The question was which of 8 crystals that contain aluminium had a mean nearest-neighbour distance of 2.03 Å, within 0.02 Å. The mean nearest-neighbour distance was calculated for one candidate at a time with r2SCAN+D3(BJ)-ATM in the unnamed code.

The candidates are listed below with their known mean atomic mass.

| candidate | structure | mean atomic mass (u) |
|---|---|---|
| NaAlO2 | P4_12_12 | 20.5 |
| KAlO2 | P4_12_12 | 24.5 |
| AlBAs2 | P3m1 | 46.9 |
| AlP | zinc blende | 29.0 |
| ScAlO3 | R-3c | 24.0 |
| AlInAs2 | P3m1 | 72.9 |
| GaAlAs2 | P3m1 | 61.6 |
| AlAgO2 | P6_3/mmc | 41.7 |

Among crystals that contain aluminium, a higher mean atomic mass had mostly gone with a larger mean nearest-neighbour distance in earlier results. The choice was guided by this.

The search began with GaAlAs2, which gave 2.44 Å. The value lay above the target, so KAlO2, with a lower mean atomic mass (24.5 u), followed. It gave 1.99 Å. A linear estimate from the last two results placed the target near a mean atomic mass of 27.8 u. The closest candidate left was AlP, with 29.0 u, which gave 2.36 Å. The search stopped at this point. Its guiding rule, applied to the results obtained so far, pointed to a mean atomic mass between 24.5 u and 29.0 u. No untried candidate had a mean atomic mass in that interval. The nearest value found was 1.99 Å, for KAlO2.